## Finding the biaxial strain in the (110) plane that gives MgO (rock salt) a chosen minimum direct gap

This section finds the biaxial strain in the (110) plane at which MgO (rock salt) has a minimum direct gap of 4.33 eV, within 0.02 eV. The runs use PBE in Quantum ESPRESSO. Values can be obtained at -0.8, 0, +0.8 and +1.6 %, but not in between.

A first run is made at 0 %. The result is 4.49 eV.

This is too high. One run does not show which way to go. So a second run is made at −0.8 %. It gives 4.56 eV.

By a linear estimate from the last two runs, the target lies at about +1.83 %. The next run is at +1.6 %, the closest setting. It gives 4.17 eV.

A straight line through the last two points crosses the target at about +0.62 %. The run at +0.8 %, the nearest setting, gives 4.33 eV.

This lies close enough to the target of 4.33 eV. The search stops after four runs.